## BP (zinc blende): band gap as a function of biaxial strain in the (111) plane

Which biaxial strain in the (111) plane gives BP (zinc blende) a band gap of 1.17 eV? The tolerance is 0.02 eV. Runs with r2SCAN+D3(BJ) in GPAW settle this. Only the settings -3.6, -2.4, -1.2 and 0 % are available for runs.

Starting at 0 % gives a value of 1.40 eV. The opening run used the extreme setting at one end. Its value lay above the target. The remaining candidates all lie on one side of it. Of these, −1.2 % comes next. It yields 1.31 eV. By a linear estimate, the target lies near −3.1 %. The next run uses −3.6 %, which is nearest. It gives 1.00 eV. A linear estimate from the last two runs puts the target near −2.3 %. The run is made at −2.4 %, the closest setting. The result is 1.18 eV. This lies within the tolerance, and the search ends.